The following runs, performed with PBE in FLEUR, seek the strain along [11-20] under uniaxial stress that brings the band gap of La2O3 (P-3m1) to 3.798 eV, with a tolerance of 0.005 eV. The crystal structures had been relaxed with PBEsol before these calculations were performed. Calculations are available only at the following settings: 0, +1, +2 and +3 %.

Starting at 0 %, the value obtained is 3.865 eV.

At the extreme setting used first, the value was too high. This leaves only the settings on one side to be tried. The run at +2 % gives 3.799 eV. The deviation from the target is within the tolerance, and the search stops here.